**A target longitudinal speed of sound among crystals that contain cadmium**

We search 12 crystals that contain cadmium for a longitudinal speed of sound of 4.737 km/s, within 0.100 km/s, running SevenNet-0 in SevenNet for one candidate at a time. For each candidate, the mean atomic mass is known in advance:

| candidate | structure | mean atomic mass (u) |
|---|---|---|
| CsCdBr3 | cubic perovskite | 97 |
| Cd2GeSnO6 | R3 | 51 |
| MgZn2CdO4 | I-42m | 41 |
| GaCdCuS3 | Cm | 57 |
| La2CdS4 | spinel | 74 |
| MgCd2CoO4 | P3m1 | 47 |
| Cd2TeSe | P-4m2 | 108 |
| Cd2SiGeN4 | Pc | 48 |
| Cd6TeSeS4 | P3m1 | 84 |
| MgZn2Cd3O6 | Cm | 49 |
| Zn2Ga2CdGeO8 | Cm | 42 |
| Cd2SiGeP4 | I-4 | 56 |

For crystals that contain cadmium, earlier results show that the longitudinal speed of sound is mostly lower where the mean atomic mass is higher. We let this guide the search.

1. First up is CsCdBr3, which gives 2.957 km/s.
2. Because the result is too low, GaCdCuS3 is calculated next. Its mean atomic mass of 57 u is lower, and it yields 4.535 km/s.
3. A linear estimate based on the last two results gives a mean atomic mass of about 52 u. The closest remaining candidate, Cd2GeSnO6 with 51 u, gives 5.322 km/s.
4. From the last two results, a linear estimate places the target at a mean atomic mass of about 55 u. Among the candidates left, Cd2SiGeP4 with 56 u is nearest. It gives 4.695 km/s.

This is the crystal we were looking for, so the search ends here.